This search concerns Au3Pd (I4/mmm). We want its uniaxial stress to come to 0.38 GPa, within 0.07 GPa, by choosing the strain along [001] under uniaxial stress. Each setting is calculated with PBEsol in Quantum ESPRESSO 7.5. The runs are limited to -1.5, -0.75, +0.75 and +1.5 %.

We begin with -1.5 %. This gives -0.60 GPa.

So far the result is too low. Since more stretching needs more tensile stress, we move to +0.75 %. The result is 0.36 GPa.

This result matches 0.38 GPa within the tolerance. So the search is complete.